This study searches for the biaxial strain in the (110) plane that brings the mean nearest-neighbour distance of SnO2 (P4_2/mnm) to 2.0481 Å, to within 0.0020 Å, using PBEsol calculations in the unnamed plane-wave code. Runs can be performed at -1.2, 0, +1.2 and +2.4 %, and at no settings in between.

The search begins at 0 %, with a result of 2.0657 Å. At this point the result is too high. It is known that stretching a crystal usually moves its atoms apart. This points the search toward -1.2 %, where the value is 2.0480 Å. The result lies within the tolerance, and the search is complete after two runs.